Searching among titanium vacancies for a target defect formation energy

The task is to find, among 11 titanium vacancies, a crystal whose defect formation energy is 8.997 eV to within 0.500 eV. Candidates are computed one by one with PBE in Quantum ESPRESSO.

Earlier calculations give the following values of outward shift of the neighbours for the candidates.

```
candidate	crystal structure	defect	mean outward shift of neighbours (Å)
TiWSi2	Imm2	Ti vacancy, cell of 31 atoms	-0.067
Ti2SiGe	Pmmm	Ti vacancy (site 1 of 2), cell of 31 atoms	-0.058
Ti4CN3	Cmmm	Ti vacancy (next to 2 C and 4 N), cell of 31 atoms	0.059
HfTi3N4	R-3m	Ti vacancy (site 2 of 2), cell of 31 atoms	0.079
HfTiC2	R-3m	Ti vacancy, cell of 27 atoms	0.104
TiNbSi4	Amm2	Ti vacancy, cell of 29 atoms	-0.105
SrTiO3	I4/mcm	Ti vacancy, cell of 29 atoms	0.074
KLaTi2O6	Amm2	Ti vacancy, cell of 29 atoms	0.147
TiCrS4	Cmmm	Ti vacancy, cell of 23 atoms	0.048
Ti2NbCN2	P3m1	Ti vacancy (next to 6 N), cell of 23 atoms	0.085
Hf2Ti3C2N3	R3m	Ti vacancy (site 3 of 3), cell of 39 atoms	0.092
```

We choose with a rule drawn from earlier results for titanium vacancies: a larger outward shift of the neighbours mostly means a higher defect formation energy. For the first candidate, the Ti vacancy in Ti2NbCN2, the calculation gives 3.439 eV. Too low. The next candidate, the Ti vacancy in KLaTi2O6, has a larger outward shift of the neighbours (0.147 Å) and gives 14.235 eV. From a straight line through the last two results, the target should lie at an outward shift of the neighbours of about 0.117 Å. Among the remaining crystals, the Ti vacancy in HfTiC2 is closest with 0.104 Å. Its result is 8.872 eV. The calculation for the Ti vacancy in HfTiC2 gives 8.872 eV, which is within the tolerance. The search took three runs.